The aim here is a band gap of 1.41 eV for MgMoPb2O6 (I4/m), to within 0.01 eV, by adjusting the biaxial strain in the (001) plane. Each trial is a calculation with PBE in VASP. The calculations can only be carried out at a fixed set of settings, namely -3, -2, -1 and 0 %.

The first run, at 0 %, gives 1.52 eV.
The first run already used a setting at one end of the available range, and its result came out too high. That leaves only settings on one side to try, so the next run uses -2 %. It gives 1.40 eV.
The value now falls within the accepted range around the target, so the search is complete after two runs.